# Selection of a crystal with a given volume per atom from a set of crystals that contain zirconium

Among 12 crystals that contain zirconium, the one with a volume per atom of 10.834 Å³, within 0.400 Å³, is sought. The volume per atom is calculated for one candidate at a time with PBEsol in GPAW. For all candidates, the mean atomic mass is available beforehand. The values are listed below.

| candidate | structure | mean atomic mass (u) |
|---|---|---|
| ZrTi2PbS6 | P4/mmm | 58.7 |
| ZrTi3Si8 | Amm2 | 38.3 |
| Zr2Ir | I4/mcm | 124.9 |
| ZrTi7S8 | P-6m2 | 42.7 |
| ZrHfSi2O8 | P422 | 37.8 |
| Ca3Zr3Sn2C2 | P-4m2 | 65.5 |
| Zr2SiPb | Pmn2_1 | 104.4 |
| ZrTi2Si2 | I4/mmm | 48.6 |
| ZrTiWSi6 | P2 | 54.6 |
| ZrRu6Si6 | P6/mmm | 66.6 |
| ZrHfGe2O8 | P422 | 45.2 |
| SrZrPt4 | F-43m | 159.9 |

Candidates were chosen with reference to earlier results for crystals that contain zirconium, which show that a higher mean atomic mass mostly goes with a larger volume per atom.

Starting with Zr2Ir, a value of 19.585 Å³ is obtained.

As the value exceeds the target, a candidate with a lower mean atomic mass is chosen, namely ZrTi7S8 (42.7 u), which yields 14.737 Å³.

Since the value is too high, the search moves to a lower mean atomic mass. For ZrHfSi2O8, with 37.8 u, 9.642 Å³ is obtained.

A crystal with a higher mean atomic mass is required because the result lies below the target. ZrTi3Si8, with a mean atomic mass of 38.3 u, is calculated next and gives 14.586 Å³.

The search for a crystal with 10.834 Å³ was ended after four runs. The results indicate that such a crystal should have a mean atomic mass between 37.8 u and 38.3 u, yet the untried candidates all lie outside this range. The closest result is that of ZrHfSi2O8, 9.642 Å³.